The question for Ga3InO6 (Cm) is this: at which biaxial strain in the (001) plane does its mean nearest-neighbour distance come to 1.910 Å, within 0.001 Å? Calculations with GFN1-xTB in tblite will tell us. Here the choice is limited: a run can be performed at 0, +1.5, +3 and +4.5 %, and at no other setting.

Our first run is made at 0 % and returns 1.895 Å.

We know that stretching a crystal usually moves its atoms apart. With the current value too low, this points us toward +1.5 %, and the run there gives 1.903 Å.

If we draw a straight line through the last two results, it meets the target at roughly +2.8 %. We therefore run at +3 %, the closest setting available, and obtain 1.910 Å.

This meets the target of 1.910 Å within the tolerance, which brings the search to an end.